**Which of the elemental crystals has the bulk modulus we want**

Take 11 elemental crystals. We're looking for a bulk modulus of 251.3 GPa, to within 9.0 GPa. We compute one candidate at a time, with PW91 in SIESTA. Here is what earlier calculations give for the mean nearest-neighbour distance of each candidate.

| candidate | structure | mean nearest-neighbour distance (Å) |
|---|---|---|
| Nb | bcc | 2.87 |
| Mn | bcc | 2.42 |
| Pt | fcc | 2.81 |
| Ir | fcc | 2.74 |
| Ag | fcc | 2.95 |
| Li | bcc | 2.96 |
| In | bcc | 3.32 |
| Ti | P6/mmm | 2.71 |
| Pd | P6_3/mmc | 2.78 |
| Zr | P6/mmm | 2.99 |
| Ta | bcc | 2.87 |

Earlier results for elemental crystals show a pattern. Those with a larger mean nearest-neighbour distance mostly have a lower bulk modulus. We use that to pick the next candidate. We start with Ta. Its bulk modulus comes out at 204.3 GPa. Below target. Next is Pd, whose mean nearest-neighbour distance is smaller, at 2.78 Å. We get 175.3 GPa. That's the wrong way for Pd, even though the rule of thumb said otherwise. So the mean nearest-neighbour distance isn't everything. The search goes on. Going to a smaller mean nearest-neighbour distance because the value is too low: Ti, mean nearest-neighbour distance 2.71 Å, result 119.3 GPa. The rule of thumb didn't hold for Ti. Its result is further from the target. The mean nearest-neighbour distance alone doesn't decide it. We carry on. Being too low, the value called for a crystal with a smaller mean nearest-neighbour distance. Mn, at 2.42 Å, was chosen and gave 247.1 GPa. This crystal fits. The search ends here.